The search determines the share of P replaced by As at which the mean nearest-neighbour distance of LiZnP (half-Heusler) reaches 2.4618 Å to within 0.0040 Å, using PBEsol calculations in GPAW. Values exist only at 0, 25, 50, 75 and 100 %, with no intermediate settings.

Initially, at 25 %, the value is 2.4754 Å. This is too high, and the direction is not yet known, so a second run is made at 75 %, giving 2.5045 Å.

A straight line through the last two runs reaches the target at about 2 %, and the nearest available setting, 0 %, gives 2.4614 Å. This meets the target of 2.4618 Å: at 0 % the value is 2.4614 Å, after three runs.